Using PBE in VASP 6.6.1, I searched for the strain along [11-20] under uniaxial stress that brings the uniaxial stress of Cu2AgSb (P3m1) to -0.55 GPa, within 0.05 GPa. Runs can be done at -1.5, -0.75, +0.75 and +1.5 % and at no other setting.

The first run, at +0.75 %, gave 0.23 GPa. The value so far is too high. Since more stretching needs more tensile stress, I moved to -1.5 %, which gave -0.58 GPa. Since this lies within the tolerance, no further runs were needed. The search took two runs in total.